### Biaxial strain in the (100) plane and the density of TiCu (P4/nmm)

The task is to find the biaxial strain in the (100) plane that brings the density of TiCu (P4/nmm) to 6.57 g/cm³. A deviation of up to 0.01 g/cm³ is accepted. We use PBEsol in the unnamed code. The calculations can be done at -2.4, -1.2, 0, +1.2 and +2.4 % only.

We start at 0 %. The result is 6.69 g/cm³.

The current result is too high. Because stretching a crystal usually lowers its density, the search turned to +2.4 %, which gave 6.57 g/cm³. This is close enough to the target of 6.57 g/cm³. The search stops here.